Target: a mean nearest-neighbour distance of 2.5505 Å for W3Si5Ge (Fmm2), within 0.0020 Å. The setting varied is pressure, and the mean nearest-neighbour distance is calculated with r2SCAN using VASP. Runs are available only at 0, 4, 8, 12 and 16 GPa.

At 0 GPa, the starting point, the result is 2.5900 Å. The value so far is too high. Since pressure usually brings the atoms closer together, the next run moves to 8 GPa, which gives 2.5696 Å. Drawing a straight line through the last two results puts the target near 15.5 GPa. At 16 GPa, the nearest setting available, the result is 2.5512 Å. That is within tolerance of the target, so the search stops here.